Problem: which of 12 crystals that contain aluminium has a band gap of 0.72 eV, within 0.10 eV? The band gap is calculated for one candidate at a time with PBE in GPAW 26.7.0. These values were computed on structures relaxed beforehand with rev-vdW-DF2. Already available for each candidate is its mean atomic mass, as listed here.

| candidate | mean atomic mass (u) |
|---|---|
| AlBiSb2Te5 (P3m1) | 124.2 |
| AlAuH4 (Cmmm) | 38.0 |
| Al2B2PN3 (P-6m2) | 18.6 |
| AlPN2 (Pmma) | 21.5 |
| AlB3N4 (Pmm2) | 14.4 |
| AlN (P6_3/mmc) | 20.5 |
| AlBN2 (P-62m) | 16.5 |
| AlB3As4 (Pmm2) | 44.9 |
| AlSb2AsTe5 (P3m1) | 109.3 |
| AlBN2 (P-3m1) | 16.5 |
| AlB3P4 (Pmm2) | 22.9 |
| YAl3B2N6 (Cm) | 23.0 |

To guide the choice, we use a trend from earlier results for crystals that contain aluminium: those with a higher mean atomic mass mostly have a smaller band gap.

Starting with YAl3B2N6, the calculation gives a band gap of 0.99 eV. To bring the value down, AlB3As4 is calculated (mean atomic mass 44.9 u, higher): 0.68 eV. The search ends with AlB3As4 at 0.68 eV, after two runs.